At what share of S replaced by Se does the lattice parameter b of Sb2S3 (single layer) come to 13.931 Å, within 0.006 Å? To answer this, we carried out PBEsol calculations with VASP. The setting can take only the values 0, 16.7, 50, 83.3 and 100 %, and no other values were available for the calculations.

Starting at 83.3 %, we obtain 14.098 Å. The result is too high, but with only one point the direction of change is unknown. A second run at 50 % gives 14.036 Å. This moved toward the target but fell short of it. Going further, to 0 %, gives 13.931 Å. That result lies within the tolerance, so the search stops after three runs.